## Progress on finding the biaxial strain in the (010) plane that gives SiGe2 (C2/m) the wanted mean nearest-neighbour distance

We have been determining, by calculation with PET-OMAD-S in UPET, which biaxial strain in the (010) plane gives SiGe2 (C2/m) a mean nearest-neighbour distance of 2.402 Å to within 0.001 Å. Only the settings -0.5, 0, +0.5 and +1 % were available for runs, and no values between them have been computed.

Our starting point was +0.5 %, where the calculation gave 2.400 Å. The value obtained so far was too low, and since stretching a crystal usually moves its atoms apart, the search moved to +1 %, which gave 2.406 Å. The search ended without a setting that meets the tolerance. The target of 2.402 Å lies between the results for the neighbouring settings +0.5 % and +1 %, but neither comes close enough, and the nearer of the two is +0.5 % with 2.400 Å. A straight line between the two results reaches the target at about +0.67 %.